Among 12 crystals of space group P2/m, we look for one with a volume per atom of 23.8 Å³ within 0.6 Å³. PBEsol calculations in VASP 6.6.1 handle one candidate after the other.

The table below lists the mean atomic mass of each candidate, which is already known.

```json
[
  {"candidate": "Fe3Co8Pd", "mean atomic mass (u)": 62},
  {"candidate": "PtSnTe2S2", "mean atomic mass (u)": 106},
  {"candidate": "FeCoO2", "mean atomic mass (u)": 37},
  {"candidate": "SrHf5", "mean atomic mass (u)": 163},
  {"candidate": "TiGe4SnO8", "mean atomic mass (u)": 42},
  {"candidate": "MnCoSb4", "mean atomic mass (u)": 100},
  {"candidate": "FeCoPd2", "mean atomic mass (u)": 82},
  {"candidate": "Sn3Pb5Se8", "mean atomic mass (u)": 126},
  {"candidate": "HfTiV2N4", "mean atomic mass (u)": 48},
  {"candidate": "TiMo3N4", "mean atomic mass (u)": 49},
  {"candidate": "Y3Sc2GaN6", "mean atomic mass (u)": 43},
  {"candidate": "Al2CuRh", "mean atomic mass (u)": 55}
]
```

In earlier results, crystals of space group P2/m whose mean atomic mass is higher mostly show a volume per atom that is larger. The choice of candidates relies on this.

The search begins with Sn3Pb5Se8, which gives 27.6 Å³. The result exceeds the target. We pick MnCoSb4, with a lower mean atomic mass of 100 u, and obtain 20.2 Å³. A linear estimate through the last two results gives a mean atomic mass of about 113 u for the target. PtSnTe2S2, at 106 u, comes closest among those left and yields 24.3 Å³. This crystal reaches the target of 23.8 Å³ within the tolerance, and the search stops.